The question here is which share of In replaced by Ga brings the band gap of InP (zinc blende) to 0.90 eV, within 0.04 eV. We answer it with PBEsol calculations in VASP. Runs are possible at 0, 25, 50, 75 and 100 %, and at no other settings.

The search opens at 0 %, with a result of 0.57 eV. The opening run sat at one end of the range of settings, and its value was too low. With only one direction left to explore, we move to 25 %, which produces 0.77 eV. Drawing a straight line through the last two results puts the target near 41 %. We take 50 %, the closest setting on offer, and get 0.91 eV. That is close enough, and the search ends.